Exercise: which of 12 crystals of space group P3 has a Debye temperature of 152 K, within 10 K? The Debye temperature is calculated with MACE-MPA-0 in MACE, one candidate at a time. Below, mean nearest-neighbour distance for each candidate, taken from earlier calculations.

```
candidate       mean nearest-neighbour distance (Å)
Ta2Nb3VN6                                     2.061
Hf3Ru3BiAs2                                   2.633
Ta2WN3                                        2.050
Na2SnBiAsS6                                   2.549
Ta4NbVN6                                      2.061
Tl2SnBiAsS6                                   2.582
Pd6SiGe2                                      2.500
Ta2MoN3                                       2.053
Si9SnC2                                       2.024
Ba3Zn3AsPTeO14                                1.898
Si9Sn2C                                       2.233
BaLi2MgAsPO8                                  1.811
```

Earlier results for crystals of space group P3 show that a larger mean nearest-neighbour distance mostly goes with a lower Debye temperature. This guides the choice.

1. Candidate 1 is Ta4NbVN6, which gives 392 K.
2. Too high, so the next pick has a larger mean nearest-neighbour distance: Tl2SnBiAsS6, 2.582 Å, giving 150 K.

This is the one looked for. It agrees with 152 K within the tolerance.